Sought is the pressure that brings the density of RuO4 (C2/c) to 4.35 g/cm³, to within 0.07 g/cm³, as calculated with PET-MAD-S 1.6+D3(BJ) in UPET. Only the following settings are available: 0, 1.5, 3 and 6 GPa.

The first run, at 3 GPa, gives 4.14 g/cm³. Known from physics: pressure raises the density. With the current value too low, the search moves to 6 GPa and obtains 4.48 g/cm³. Neither 3 GPa nor 6 GPa gives a result within the tolerance, although the target of 4.35 g/cm³ lies between them and no setting exists in between. The nearer one is 6 GPa, which gives 4.48 g/cm³. Interpolating linearly, the target would be reached at about 4.9 GPa.